Our task is to find the pressure that brings the lattice parameter c of AlInTe3 (P6_3/mmc) to 16.943 Å, within 0.030 Å. Each trial is a calculation with PBE+D3(BJ), run in VASP. Not every setting can be computed. The runs are limited to 0, 2, 4 and 6 GPa.

At 0 GPa, the starting point, the value comes out as 17.450 Å.

Here the result is too high. Since pressure usually shortens the lattice parameters, we can tell where to look rather than guess. The next run uses 2 GPa, and it yields 17.250 Å.

Following the straight line through the last two runs leads to about 5.1 GPa. So the next run is at 6 GPa, which yields 16.945 Å.

The result lies within the tolerance, so no further runs are needed.